### Biaxial strain in the (111) plane and the density of TiNbCo4 (F-43m)

This search looked for the biaxial strain in the (111) plane that brought the density of TiNbCo4 (F-43m) to 7.99 g/cm³, within 0.02 g/cm³, using MACE-MPA-0 calculations in MACE. Runs were possible only at 0, +1.2, +2.4 and +3.6 %.

The first run, at +1.2 %, gave 8.13 g/cm³. The last value was too high. The next setting, +2.4 %, was taken from the side indicated by the fact that stretching a crystal usually lowers its density, and the run gave 8.03 g/cm³. The direction was right, but the target was not yet reached, so +3.6 % came next and gave 7.94 g/cm³. No setting met the target. The target of 7.99 g/cm³ lay between the results for the neighbouring settings +2.4 % and +3.6 %, but neither result was within the tolerance. The closest was +2.4 %, with 8.03 g/cm³. A straight line between the two results reaches the target at about +2.9 %.